To identify which of 15 crystals that contain tungsten reaches a density of states near the Fermi level of 0.22 states/eV per atom within 0.03 states/eV per atom, the density of states near the Fermi level is calculated candidate by candidate with LDA as implemented in SIESTA.

The mean atomic mass is already known for each candidate and is listed in the following table.

| candidate | structure | mean atomic mass (u) |
|---|---|---|
| Ta2W | P-3m1 | 181.9 |
| TiWN2 | P-6m2 | 64.9 |
| IrW | Pmma | 188.0 |
| TaW3Mo2 | Cm | 154.1 |
| Sr2NbWO6 | P4/m | 54.8 |
| ReWS4 | P-6m2 | 83.0 |
| Ti3Cu5IrW | Amm2 | 83.7 |
| TiWN | R3m | 81.9 |
| Ta2W | Fmmm | 181.9 |
| NbWN2Cl2 | Cm | 62.6 |
| WPBr | P-6m2 | 98.2 |
| HfNbW2Mo2 | Imm2 | 138.5 |
| WMoSi4 | Cmmm | 65.4 |
| CoWSi2 | P4/mmm | 74.7 |
| HfNb2WN4 | P2/m | 75.5 |

Among crystals that contain tungsten, a higher mean atomic mass has been found in earlier results to go mostly with a higher density of states near the Fermi level, and the selection was guided accordingly.

The first crystal examined is TaW3Mo2, and its density of states near the Fermi level is 0.42 states/eV per atom. To lower the result, a crystal with a lower mean atomic mass is selected: WPBr (98.2 u). Its calculation yields 0.79 states/eV per atom. The result for WPBr moved away from the target, contrary to the rule of thumb, so the mean atomic mass alone does not decide the outcome. The search is nevertheless continued. To lower the result, a crystal with a lower mean atomic mass is selected: Sr2NbWO6 (54.8 u). Its calculation yields 0.23 states/eV per atom. This crystal is therefore the one that was sought, and the search was concluded after three runs.